Search over biaxial strain in the (001) plane for a target density of MgZn3Te4 (Amm2)

The density of MgZn3Te4 (Amm2) should reach 4.893 g/cm³ within 0.004 g/cm³. The biaxial strain in the (001) plane is varied to find the point. Method: PET-OMat-S, program: UPET 0.3.1. The available settings are -0.75, 0, +0.75 and +1.5 %. No others can be run.

First setting 0 %. The value comes out as 4.923 g/cm³. The result is too high. From physics, stretching a crystal usually lowers its density. That points to +1.5 % as the next setting. +1.5 % gives 4.867 g/cm³.

A straight line through the last two runs reaches the target at about +0.80 %. The nearest available setting is +0.75 %. It gives 4.895 g/cm³. The target was 4.893 g/cm³. This result is within the tolerance. No further runs are needed.